This entry seeks the share of As replaced by Sb at which Ga4As3P (P-43m) has a lattice parameter a of 5.9522 Å. A deviation of 0.0200 Å is accepted. The runs use LAK in VASP 6.6.1. Runs are available only at the following settings: 0, 33.3, 66.7 and 100 %.

Run one is at 100 %. It gives 6.0796 Å.

The opening run used the extreme setting at one end. Its value lay above the target. The remaining candidates all lie on one side of it. Of these, 66.7 % comes next. It yields 5.9462 Å. This value counts as a match for the target of 5.9522 Å. The search ends here.